For WN (wurtzite), the biaxial strain in the (10-10) plane giving a strain normal to the plane of 1.464 %, within 0.300 %, was sought. The runs used PBEsol in VASP. Runs were available for -2.4, -1.2, +1.2 and +2.4 %, and only for these.

Starting at −2.4 %, the calculation returned 3.571 %. −1.2 % was run next and gave 1.670 %. It lay on the side indicated by physics, since a crystal that is stretched in a plane usually gets thinner across it and the value so far had been too high. This lay close enough to 1.464 %, and the search was ended after two runs.